Goal: find the biaxial strain in the (11-20) plane at which the maximum zone-centre phonon frequency without LO shift of AlSb (wurtzite) reaches 307.82 cm⁻¹, within 1.00 cm⁻¹. Calculated with PBE in VASP. The available settings are -2.4, -1.2, 0, +1.2 and +2.4 %. Nothing in between can be run.

Run 1, at 0 %, gives 310.97 cm⁻¹. Too high. One run does not show which way to go. Second run at -1.2 %: 318.80 cm⁻¹. Last step made it worse. Reversed to +2.4 %. Value: 297.43 cm⁻¹. By a straight line through the last two points, the target lies at about +0.6 %. The run at +1.2 %, the closest setting available, gives 303.82 cm⁻¹. Target 307.82 cm⁻¹ sits between 0 % and +1.2 %. No available setting in between. Neither result is within the tolerance. Closest: 0 %, 310.97 cm⁻¹. Straight-line estimate for the target: about +0.5 %.